## Finding the pressure that gives K3NaS2O8 (P-3m1) the wanted band gap

So here's the problem: for K3NaS2O8 (P-3m1), what pressure gives a band gap of 5.62 eV, to within 0.05 eV? We'll work it out with PBE calculations in GPAW 26.7.0. The structures weren't relaxed again. They had been relaxed with PBEsol before. The set of possible runs is limited to 0, 2.5, 5, 7.5 and 10 GPa.

The first run, at 7.5 GPa, gives 6.54 eV. We're above the target, and from one run we can't see which way to go. The next run, at 10 GPa, gives 6.74 eV.

That moved us the wrong way, so we try 2.5 GPa, on the other side, and get 6.01 eV. A linear estimate from the last two points puts the target near -1.5 GPa. So we go to 0 GPa, the closest available setting, and get 5.65 eV. That is within the tolerance, so the search ends here, after four runs.

For reference, here is every run in the order it was made.

```
pressure (GPa)  band gap (eV)
7.5                      6.54
10                       6.74
2.5                      6.01
0                        5.65
```